We look for the pressure at which Cd3Te2Se (Imm2) has a mean nearest-neighbour distance of 2.596 Å. A deviation of up to 0.010 Å is accepted. Each run is a Stillinger-Weber calculation with LAMMPS. Runs can be done at 0, 2, 4 and 8 GPa and nowhere else. Any answer has to come from one of these settings.

The first run, at 0 GPa, gives 2.689 Å. The last result is too high. The relevant physics is that pressure usually brings the atoms closer together. 2 GPa lies on the side this suggests. Its result is 2.652 Å. The last two runs suggest, by a straight line, a setting of about 5.0 GPa. The closest we can use is 4 GPa. It gives 2.620 Å. Not far enough yet. Continuing in the same direction, we try 8 GPa. This gives 2.563 Å. The search ends without a match. The target, 2.596 Å, falls between the results for the neighbouring settings 4 GPa and 8 GPa. Both miss it by more than the tolerance. 4 GPa comes closest, at 2.620 Å. Interpolating linearly gives about 5.7 GPa.